# Search among point defects in crystals that contain yttrium for a target maximum gap near the Fermi level

Search over 11 point defects in crystals that contain yttrium for a maximum gap near the Fermi level of 3.36 eV, within 0.10 eV. Method: LDA. Program: VASP. One candidate per run.

Earlier calculations give the change in volume per atom of each candidate:

| candidate | crystal structure | defect | change in volume (%) |
|---|---|---|---|
| Y3ScO6 | R3 | Ba-doped, cell of 30 atoms | 2.08 |
| La3YO6 | P3m1 | F-doped, cell of 30 atoms | 0.25 |
| YPtSb | half-Heusler | 25% Ge | -1.60 |
| YScAlN3 | P3m1 | Cd-doped, cell of 24 atoms | -1.09 |
| YAlGaN3 | Cm | Si-doped, cell of 36 atoms | -1.45 |
| YScGaN3 | P3m1 | Pb-doped, cell of 24 atoms | 3.39 |
| LaYTa2O8 | P2 | W-doped, cell of 24 atoms | -0.13 |
| BaY2O4 | spinel | Cs-doped, cell of 56 atoms | 0.76 |
| Y2Ni2SiTe | R3m | Hf-doped, cell of 24 atoms | -1.34 |
| Y2O3 | R-3c | As-doped, cell of 30 atoms | 6.42 |
| YScAl2N4 | P2/m | Si-doped, cell of 32 atoms | -1.07 |

The choice follows a trend seen in earlier results for point defects in crystals that contain yttrium. There, a larger change in volume per atom mostly means a larger maximum gap near the Fermi level.

Run 1 is Ba-doped Y3ScO6. Its maximum gap near the Fermi level comes out as 4.23 eV. Too high. Next is a crystal with a smaller change in volume per atom, Cs-doped BaY2O4 at 0.76 %. Result: 3.26 eV. That matches 3.36 eV. Search done after two runs.